A series of PBEsol calculations in VASP was undertaken to establish the pressure at which the mean nearest-neighbour distance of Lu2Sc2Si3 (P-6m2) lies within 0.0040 Å of 2.5915 Å. It should be noted that results can be obtained only at 0, 2, 4, 6 and 8 GPa.

The initial run was made at 8 GPa and produced 2.5406 Å.

The value obtained so far is too low. Since pressure usually brings the atoms closer together, the next run was made at 4 GPa, which gives 2.5739 Å.

A linear estimate from the last two results places the target at about 1.9 GPa. The run was made at 2 GPa, the closest setting available, and yielded 2.5932 Å.

This value agrees with the target of 2.5915 Å within the tolerance, and the search ends here.